The search covered 10 crystals of two elements, and the aim was a minimum direct gap of 2.9 eV, within 0.2 eV. The minimum direct gap was obtained for each candidate in turn with PBEsol in FLEUR MaX-R8.1. The atomic positions and cells had been relaxed with r2SCAN before the present calculations were made.

The table below lists the mean atomic mass of the candidates, which was known before the search began.

```
candidate	structure	mean atomic mass (u)
PbS	rock salt	119.6
Ga2Te5	I4/m	111.1
Cu2S	P4_32_12	53.1
SnO2	Pbca	50.2
Al2O3	C2/m	20.4
ZnO	rock salt	40.7
AgCl	rock salt	71.7
Al2O3	R3m	20.4
CO2	P3_221	14.7
TlS	I4/mcm	118.2
```

Previous results had indicated that, among crystals of two elements, a higher mean atomic mass usually meant a smaller minimum direct gap, and candidates were chosen with this in view.

A first calculation, for CO2, gave a minimum direct gap of 6.3 eV.

This was too high, so a crystal with a higher mean atomic mass was taken next: AgCl, whose mean atomic mass was 71.7 u. It gave 2.9 eV.

This crystal was therefore the one sought, and the search ended after two runs.